## Selection of a crystal by volume per atom from crystals of three elements

The question is which of 11 crystals of three elements has a volume per atom of 9.514 Å³, within 0.500 Å³. The volume per atom is calculated with CHGNet 0.3.0 in the chgnet package, one candidate at a time.

The mean atomic mass of each candidate is already known and is listed in the following table.

| candidate | mean atomic mass (u) |
|---|---|
| V4AlC3 (P6_3/mmc) | 33.3 |
| ZnBeO2 (I-42d) | 26.6 |
| Zr3HfSe8 (R-3m) | 90.3 |
| GaIn3N4 (Cm) | 58.8 |
| ScGaO3 (R32) | 32.5 |
| LaPtBi (half-Heusler) | 181.0 |
| AlBiO3 (R3c) | 56.8 |
| WMoSi4 (Cmme) | 65.4 |
| HfPbO3 (Pbam) | 86.7 |
| Ta4MoC5 (R-3m) | 88.0 |
| Ni2SiGe (P2_1/m) | 54.5 |

For crystals of three elements, earlier calculations indicate that the volume per atom is mostly larger where the mean atomic mass is higher. The search made use of this. A calculation for Ni2SiGe, the first candidate, yields 12.904 Å³. This is too high, so a crystal with a lower mean atomic mass is taken next: ScGaO3, with a mean atomic mass of 32.5 u. It gives 11.001 Å³. As the value is above the target, ZnBeO2 is chosen next for its lower mean atomic mass of 26.6 u, and it gives 9.296 Å³. This crystal is therefore the one that was sought, and the search ended there.